We determine, with r2SCAN+rVV10 in VASP 6.6.1, the pressure at which Cu2NF (P-4m2) attains a density of 6.443 g/cm³ to within 0.030 g/cm³. Calculations are available only at 0, 5, 10 and 15 GPa.

The first run, at 0 GPa, gives 5.805 g/cm³. With the value too low, the next step follows from physics: pressure raises the density. Hence 10 GPa, giving 6.256 g/cm³. A linear estimate from the last two runs points to about 14.1 GPa. We run the nearest setting, 15 GPa, and obtain 6.458 g/cm³. With this result within tolerance, the search for 6.443 g/cm³ ends.